### Finding the pressure that gives Li2Se (antifluorite) the wanted band gap

I am looking for the pressure at which the band gap of Li2Se (antifluorite) comes to 4.32 eV (within 0.01 eV), using G0W0@PBE in VASP. I did not relax the structures in this step. They come from an earlier relaxation with PBEsol. For this question I am limited to the settings 0, 1.5, 3 and 6 GPa, and I cannot place runs between them.

At 0 GPa I get 4.40 eV. Since the first value, taken at one end of the available settings, was too high, the remaining candidates all lie on a single side. Next comes 1.5 GPa, and it gives 4.36 eV.

From a straight line through the two most recent points, the target should be near 3.0 GPa. Running at 3 GPa, the closest available setting, gives 4.32 eV. This result lies within the tolerance, and I ended the search at this point.